To find the pressure at which the density of SiS2 (P3_221) comes to 2.60 g/cm³ (within 0.01 g/cm³), I did a series of HSE06 calculations with the unnamed plane-wave code. For the setting itself, the options are limited to 0, 1.5, 3 and 4.5 GPa.

I started at 3 GPa, which gave 2.52 g/cm³.

With the current value too low, and given that pressure raises the density, the sensible next step was 4.5 GPa. It produced 2.60 g/cm³. Since that falls inside the tolerance, no further runs were needed. In total it took two runs.